I looked for an ionisation energy of 4.591 eV, within 0.040 eV, among 9 films with (100) faces that contain selenium. Each candidate was calculated in turn, using PBEsol in VASP 6.6.1. The structures were relaxed with PBE before these calculations. Here is the band gap of each candidate from earlier calculations.

| candidate | crystal structure | film | band gap (eV) |
|---|---|---|---|
| GaInTeSe(100) | C2 | 12.7 Å | 0.759 |
| SnPb4SeS4(100) | I4mm | 8.5 Å | 1.179 |
| Pb3TeSe2(100) | Immm | 12.8 Å | 0.975 |
| ZnCd2Se3(100) | I-4m2 | 6.4 Å | 1.448 |
| La4Se3N2(100) | Pnnm | 14.4 Å | 0.585 |
| In2SeS(100) | Pmn2_1 | 8.2 Å | 1.286 |
| Sn2SeS(100) | Pmn2_1 | 8.2 Å | 0.901 |
| Cd3TeSeS(100) | Imm2 | 6.6 Å | 1.172 |
| SnPb4Se5(100) | I4/mmm | 8.8 Å | 0.830 |

I chose by band gap. In earlier results for films with (100) faces that contain selenium, crystals with a larger band gap mostly have a higher ionisation energy.

I started with In2SeS(100), which gave 5.745 eV.

The value was too high, so the next candidate needed a smaller band gap. SnPb4Se5(100) has 0.830 eV. Its result was 4.586 eV.

This one fits, so I stopped here.